Using PBEsol in VASP 6.6.1, we calculate the maximum zone-centre phonon frequency without LO shift of 11 crystals of three elements one by one until one reaches 288 cm⁻¹ within 20 cm⁻¹. Known volume per atom of the candidates, from earlier calculations:

```
candidate                  volume per atom (Å³)
Ce2ZrO6 (P-3m1)                           12.34
Ga2AsN (P3m1)                             16.63
LiAsO3 (R-3c)                             11.01
LaAlO3 (cubic perovskite)                 10.73
Ac2ZnPb (Heusler)                         31.66
LiIn2Ir (Heusler)                         16.74
TiTaSi (half-Heusler)                     18.75
GaInSb2 (R3m)                             31.61
LiTaF6 (R-3)                              14.70
MgZnAg2 (Heusler)                         16.20
Ti2VGe6 (C222)                            15.04
```

For crystals of three elements, earlier results link a larger volume per atom mostly to a lower maximum zone-centre phonon frequency without LO shift. The next candidate is chosen accordingly. We start with Ac2ZnPb. Its maximum zone-centre phonon frequency without LO shift comes out as 91 cm⁻¹. Too low. We move to a smaller volume per atom and take GaInSb2 (31.61 Å³), which gives 204 cm⁻¹. The value falls short, so we choose a smaller volume per atom. LiIn2Ir, with 16.74 Å³, gives 329 cm⁻¹. This is too high, so next is a crystal with a larger volume per atom: TiTaSi, with 18.75 Å³. It gives 288 cm⁻¹. The target of 288 cm⁻¹ is met, and the search ends with this crystal.